At which pressure does the density of Na4Br3Cl (Pm-3m) reach 3.15 g/cm³, within 0.01 g/cm³? rev-vdW-DF2 calculations in VASP answer this. You can run the calculation at 0, 0.5, 1, 1.5 and 2 GPa, but at no other setting.

The first run, at 0 GPa, gives 3.03 g/cm³. The value so far is too low. Since pressure raises the density, the next setting is 1 GPa, which gives 3.15 g/cm³. The result is close enough to 3.15 g/cm³, and the search ends here.